For CoPt3Si3Ge (Pm), we look for the biaxial strain in the (010) plane that brings the mean nearest-neighbour distance to 2.353 Å, allowing a tolerance of 0.001 Å. Each run is a calculation with PBEsol in VASP 6.6.1. It is worth stating the constraint explicitly: the only settings available for runs are -2.4, -1.6, -0.8 and 0 %.

A first run at -2.4 % yields 2.350 Å.

The value so far is too low. Since stretching a crystal usually moves its atoms apart, the next setting should lie on the side this indicates, and so we take -1.6 %, which gives 2.353 Å.

That lies within the tolerance of the target, so the search ends here.